Our goal: tune the biaxial strain in the (010) plane until the volume per atom of WSnO5 (Pm) comes to 14.127 Å³, to within 0.030 Å³. Each run is an r2SCAN calculation done in VASP 6.6.1. The list of possible settings is short: 0, +0.75, +1.5 and +2.25 %. Nothing outside that list can be run.

A first run at 0 % gives 13.591 Å³. Here the physics tells us where to go: stretching a crystal usually gives it more volume. Our value is too low, so we step to +1.5 % and get 13.951 Å³.

Putting a straight line through the last two results puts the target at roughly +2.23 %. The closest setting is +2.25 %, and there we get 14.121 Å³. This is close enough to 14.127 Å³, and we can stop after three runs.